Calculations with HSE06 in VASP 6.6.1 are used to find, among 11 crystals of space group Pm, one whose band gap equals 3.22 eV within 0.20 eV. One candidate is calculated at a time. The crystal structures were relaxed beforehand with PBEsol. The mean atomic mass, known for all candidates, is given in the table below.

| candidate | mean atomic mass (u) |
|---|---|
| LaYH2O4 | 36.7 |
| ZrTi2Pb3O9 | 63.5 |
| GaAlP2 | 39.7 |
| GaInP2 | 61.6 |
| KInH2O2 | 31.3 |
| Al4Ga3In3Sb10 | 94.0 |
| HfSi3Ge2N8 | 37.1 |
| Sn4Te2Se3S3 | 88.6 |
| Ga2In2SbAs3 | 89.5 |
| AlGaInSb3 | 96.1 |
| Ga3AlN4 | 36.5 |

Among crystals of space group Pm, a higher mean atomic mass has mostly gone with a smaller band gap in earlier results, and the search uses this as a guide. The search starts with LaYH2O4, which gives 5.52 eV. As the result exceeds the target, the next candidate should have a higher mean atomic mass. ZrTi2Pb3O9, with 63.5 u, yields 3.32 eV. The result is close enough to 3.22 eV, so this is the crystal that was looked for. The search took two runs.